The question for KAu2 (P6_3/mmc) is which share of K replaced by Na puts its density at 10.453 g/cm³, allowing 0.040 g/cm³ either way. We find out with PET-MAD-S 1.6 calculations in UPET. The settings available for the runs were 0, 25, 50, 75 and 100 %, and no others.

The search begins at 100 %, with a result of 11.317 g/cm³. Our first run used the outermost setting there is, and the value it gave is too high. That leaves just one side to explore, so we move on to 75 %, which yields 11.080 g/cm³. From the last two runs, a linear estimate gives about 9 %. We take the nearest available setting, 0 %, and obtain 10.475 g/cm³. Since the result now agrees with the target within the tolerance, no further runs are needed.